One of 8 mercury-doped crystals is to be identified whose substitution energy comes to 3.195 eV, within 0.100 eV. The candidates are calculated in turn with r2SCAN+D3(BJ)-ATM in the unnamed code.

Values of the distance to the site's neighbours are available for every candidate from prior calculations. They are given in the table.

| candidate | crystal structure | defect | mean distance to neighbours (Å) |
|---|---|---|---|
| SrGa2Au2 | Cmme | Hg-doped, cell of 30 atoms | 2.824 |
| CdTe | wurtzite | Hg-doped, cell of 36 atoms | 2.835 |
| Al6InSb7 | R3m | Hg-doped, cell of 56 atoms | 2.763 |
| CdSiAs2 | I-42d | Hg-doped, cell of 40 atoms | 2.642 |
| TiZnO3 | R-3 | Hg-doped, cell of 40 atoms | 2.314 |
| GaCuSe2 | I-42d | Hg-doped, cell of 32 atoms | 2.614 |
| ZnMoO4 | P2/c | Hg-doped, cell of 24 atoms | 2.281 |
| Zn5Te4Se | R3m | Hg-doped, cell of 40 atoms | 2.768 |

The selection relies on a trend found earlier for mercury-doped crystals: a larger distance to the site's neighbours mostly accompanies a lower substitution energy.

1. For Hg-doped GaCuSe2, the first candidate, the calculation gives 1.501 eV.
2. Since the value is too low, the search moves to a smaller distance to the site's neighbours and takes Hg-doped ZnMoO4 (2.281 Å), which yields 3.139 eV.

This crystal is therefore the one sought, and the search ends.